Volume per atom of In4Te2SeS (P3m1) and the biaxial strain in the (0001) plane required for a given value

The task is to find the biaxial strain in the (0001) plane at which In4Te2SeS (P3m1) has a volume per atom of 31.187 Å³, to within 0.030 Å³. The answer is sought through PBE+D3(BJ) calculations in VASP. Calculations are available at the following settings only: -1.5, -1, -0.5 and 0 %.

The initial run is made at 0 % and gives 31.363 Å³.
The last value was too high, and stretching a crystal usually gives it more volume. Accordingly, −1 % is tried next and yields 31.015 Å³.
A linear estimate from the last two results places the target near −0.51 %. The closest setting that can be used is −0.5 %, which yields 31.193 Å³.
This falls within the tolerance of the target, so the search ends.

The following table gives every run, in the sequence in which it was performed.

```
strain (%)	volume per atom (Å³)
0	31.363
-1	31.015
-0.5	31.193
```